For 12 crystals that contain zirconium, the aim was to find one with a density of 9.96 g/cm³, within 0.20 g/cm³. The density was obtained one candidate at a time, with PBEsol in VASP.

The candidates are listed below together with their mean atomic mass, known from before.

```
candidate     structure  mean atomic mass (u)
ZrHfMn4          P6_3mc                 81.58
Ca2ZrHfO6        P4/mmm                 44.59
ScZrCo4           F-43m                 61.99
Zr2HfNbSi4         Pmmm                 70.77
KZr2AlO6          Fm-3m                 34.45
Zr2TiNbN4          Cmmm                 47.41
ZrHfTi2N4          Pmm2                 52.68
CaZr2PbO6          Pmm2                 52.57
Zr3SiO8            P2/m                 35.81
ZrHf2TiSe8        P-42m                 93.99
ZrAl2       cubic Laves                 48.40
Zr2Ta              P3m1                121.13
```

In the search, use was made of earlier results for crystals that contain zirconium, which show that a higher density is mostly found together with a higher mean atomic mass. The first calculation was done for ZrAl2 and gave a density of 4.63 g/cm³. To bring the result up, Zr2Ta was taken next, as its mean atomic mass of 121.13 u is higher. It gave 9.86 g/cm³. With this value the target of 9.96 g/cm³ is reached within the tolerance, and this crystal was taken as the answer after two runs.